Among 13 crystals that contain magnesium, we look for a Debye temperature of 271 K, within 6 K, by computing one candidate at a time with PET-OMAD-S in UPET 0.3.1.

All candidates come with a known mean atomic mass, given in the following table.

| candidate | mean atomic mass (u) |
|---|---|
| MgZn3Te4 (P-43m) | 91.4 |
| MgCu3 (R-3m) | 53.7 |
| Mg2Zn2Te3S (Pm) | 74.3 |
| MgHg2S3 (I-4m2) | 86.9 |
| MgCu2N2 (P-3m1) | 35.9 |
| Mg4Ag3AuSb4 (P-43m) | 92.1 |
| LiMgPtSn (F-43m) | 86.3 |
| Mg2Cd2HgTe5 (R3m) | 111.2 |
| MgPtSb (half-Heusler) | 113.7 |
| MgSiSbAs (I2_12_12_1) | 62.3 |
| MgCd4Te3Se2 (Imm2) | 101.5 |
| Mg3Zn4HgS8 (R3m) | 49.5 |
| Mg4GaSb (R-3m) | 48.1 |

The choice of candidates follows a trend seen in earlier results for crystals that contain magnesium. In these, a higher mean atomic mass usually comes with a lower Debye temperature. For MgCd4Te3Se2, the first candidate, the calculation gives 169 K. To bring the value up, we move to MgSiSbAs, which has a lower mean atomic mass (62.3 u). Its result is 260 K. From a straight line through the two most recent results, the target corresponds to a mean atomic mass of about 57.6 u. The closest remaining crystal is MgCu3 (53.7 u), with a result of 302 K. The search does not yield a crystal. By the guiding rule and the computed results, a suitable crystal has a mean atomic mass above 53.7 u and below 62.3 u. None of the candidates left untried meets this condition. The nearest value among the results belongs to MgSiSbAs and amounts to 260 K.